For AlCu (P4/mmm), the biaxial strain in the (110) plane was sought at which the volume per atom equals 13.309 Å³, within 0.040 Å³. The answer was obtained from PBE calculations in VASP. Runs can only be carried out at the following settings: -2, -1, 0, +1 and +2 %.

At +2 %, the first run gave 13.884 Å³.
Because the result so far was too high and stretching a crystal usually gives it more volume, 0 % was chosen next. It gave 13.499 Å³.
From a straight line through the last two runs, the target is expected at about -1.0 %. The closest available setting is -1 %, and it gave 13.298 Å³.
This lies within the tolerance, and the search was stopped after three runs.